Which of the 8 crystals of four elements has a volume per atom of 15.48 Å³, within 0.50 Å³? We calculate the volume per atom of one candidate after another with LDA in VASP 6.6.1.

The following list gives the known mean atomic mass for all candidates.

```
candidate          mean atomic mass (u)
Zr2Ge2SeS (P4mm)                     73
Zn5CdTe3S3 (P3m1)                    77
LaNbGe2O8 (I-4m2)                    42
CaHfNi2C2 (P-4m2)                    60
NbVCN (Pmm2)                         42
In2Cu2Se3S (C2)                      78
Al2In2Sb3N (R3m)                     83
SrSc2TiO6 (R3)                       32
```

To decide which candidate to try, we rely on earlier results for crystals of four elements, in which those with a higher mean atomic mass mostly also have a larger volume per atom.

For the first candidate, In2Cu2Se3S, the calculation gives 22.57 Å³.

Since the result is above the target, we turn to a crystal with a lower mean atomic mass, namely CaHfNi2C2 (60 u). It gives 13.66 Å³.

As this falls short, the next choice is Zr2Ge2SeS, whose mean atomic mass of 73 u is higher, and its result is 17.66 Å³.

After three runs, the search stops without finding the crystal it was meant to find. The rule behind the search and the values obtained so far place the wanted mean atomic mass between 60 u and 73 u, but no remaining candidate has a mean atomic mass in that range. Of the crystals computed, CaHfNi2C2 came closest, with 13.66 Å³.